## Which share of Se replaced by S gives CdSe (wurtzite) the volume per atom we want

So for CdSe (wurtzite), we're looking for the share of Se replaced by S where the volume per atom comes out at 27.5 Å³, within 0.1 Å³. The runs are Stillinger-Weber, done in LAMMPS. Runs are possible at 0, 16.7, 50, 83.3 and 100 %. That's the full list.

Let's begin at 0 %. We get 27.7 Å³.

The first run used the extreme setting. Its value came out too high. That leaves one direction. We try 50 % and get 26.2 Å³.

So the target lies between the results at 0 % and 50 %. We pick 16.7 %, which sits between them. It gives 27.2 Å³.

0 % and 16.7 % are neighbours. The target of 27.5 Å³ lies between their results. Neither result is within the tolerance, though. The closest is 0 %, with 27.7 Å³. A straight line between the two reaches 27.5 Å³ at about 7 %.